For NbB2 (P6/mmm), a density of 6.888 g/cm³ is wanted, with a tolerance of 0.007 g/cm³. The strain along [11-20] under uniaxial stress is changed from run to run, and the density is calculated each time with r2SCAN in the unnamed plane-wave code. It should be kept in mind that runs are possible at -2, -1, 0, +1 and +2 % and at no other settings.

The search is started at -2 %, where 6.939 g/cm³ is obtained. So far the result is too high. It is known that stretching a crystal usually lowers its density. Accordingly, -1 % is tried next, and 6.902 g/cm³ is obtained. Since the last step was in the right direction but too short, the next run is made at 0 %, further along. It gives 6.866 g/cm³. Settings -1 % and 0 % are neighbours, and their results enclose the target, 6.888 g/cm³. Neither of them is close enough, so the search ends without a match. The best result, 6.902 g/cm³, is given by -1 %. By linear interpolation, the target would be reached at about -0.6 %.